The target is a density of 7.92 g/cm³, with a tolerance of 0.10 g/cm³. We compute candidates from 11 crystals of space group P4/mmm that contain oxygen one after the other, using r2SCAN in VASP.

We start from the mean atomic mass, which is known for all candidates:

```
candidate   mean atomic mass (u)
W2TeO9                     53.27
InP2BrO4                   40.08
CdHgO2                     86.25
SrHfTi2O6                  45.78
ZrNb2Pb3O9                 69.51
BaSrPb2O6                  73.53
BaZr2PbO6                  62.30
Sr2MgTeO6                  42.31
KLaSn2O6                   51.14
SrTiAl2O6                  28.54
Ba2TaSbO6                  67.34
```

Earlier results indicate that, among crystals of space group P4/mmm that contain oxygen, the density is mostly higher when the mean atomic mass is higher. We let this guide the search.

1. We begin with KLaSn2O6 and find 6.32 g/cm³.
2. This is too low, so we take a crystal with a higher mean atomic mass next: Ba2TaSbO6, whose mean atomic mass is 67.34 u. It gives 7.41 g/cm³.
3. A straight line through the last two results puts the target at a mean atomic mass of about 74.92 u. Among the remaining candidates BaSrPb2O6 comes nearest (73.53 u), and it gives 7.85 g/cm³.

This crystal is the one the search looks for, and the search ends after three runs.